Which strain along [0001] under uniaxial stress gives AuSn (NiAs type) a Fermi velocity of 11.676 ×10⁵ m/s, within 0.006 ×10⁵ m/s? Runs with AM05 in SIESTA 5.4.2 settle the question. Calculations are available only at the following settings: -1.5, -0.75, 0, +0.75 and +1.5 %.

The first run, at 0 %, gives 11.711 ×10⁵ m/s.

The result lies above the target, and one run cannot show which way to move. The run at −0.75 % gives 11.740 ×10⁵ m/s.

A straight line through the last two runs reaches the target at about +0.91 %. The nearest available setting, +0.75 %, gives 11.677 ×10⁵ m/s.

This is within the tolerance, which ends the search after three runs.